Target: a band gap of 6.018 eV, within 0.100 eV. The candidates are 17 crystals that contain carbon. Their band gap is calculated one by one with HSE06@PBE in GPAW 26.7.0. Relaxation of the structures was done first, with LDA. Each candidate's mean atomic mass is given in the following table.

```json
[
  {"candidate": "SnC2O6", "structure": "C222", "mean atomic mass (u)": 26.5},
  {"candidate": "Si3SnC4", "structure": "P-43m", "mean atomic mass (u)": 31.4},
  {"candidate": "SiC", "structure": "P3m1", "mean atomic mass (u)": 20.0},
  {"candidate": "Si5GeC6", "structure": "P3m1", "mean atomic mass (u)": 23.8},
  {"candidate": "Y3C2Br", "structure": "P-3m1", "mean atomic mass (u)": 61.8},
  {"candidate": "SiSn3C4", "structure": "P-43m", "mean atomic mass (u)": 54.0},
  {"candidate": "SnH5CIBr2N2", "structure": "Pm", "mean atomic mass (u)": 37.5},
  {"candidate": "Zr3Si5C8", "structure": "P-4", "mean atomic mass (u)": 31.9},
  {"candidate": "SnC", "structure": "P6_3mc", "mean atomic mass (u)": 65.4},
  {"candidate": "SiC", "structure": "P6_3mc", "mean atomic mass (u)": 20.0},
  {"candidate": "Al2CO", "structure": "P-6m2", "mean atomic mass (u)": 20.5},
  {"candidate": "HfSi7C8", "structure": "P3m1", "mean atomic mass (u)": 29.4},
  {"candidate": "ZrSi5C6", "structure": "P3m1", "mean atomic mass (u)": 25.3},
  {"candidate": "SiSnCO6", "structure": "P2", "mean atomic mass (u)": 28.3},
  {"candidate": "HfSiC2", "structure": "P3m1", "mean atomic mass (u)": 57.6},
  {"candidate": "NaCNO", "structure": "R3m", "mean atomic mass (u)": 16.3},
  {"candidate": "SnH5CBr3N2", "structure": "Amm2", "mean atomic mass (u)": 33.6}
]
```

Among crystals that contain carbon, a higher mean atomic mass mostly goes with a smaller band gap. Earlier results show this. The choice of candidate follows from it.

First candidate: SnH5CIBr2N2. The calculation gives 1.535 eV. That is too low. The next candidate has a lower mean atomic mass. It is NaCNO, with a mean atomic mass of 16.3 u. It gives 6.025 eV. That is the crystal looked for. No further candidates are needed.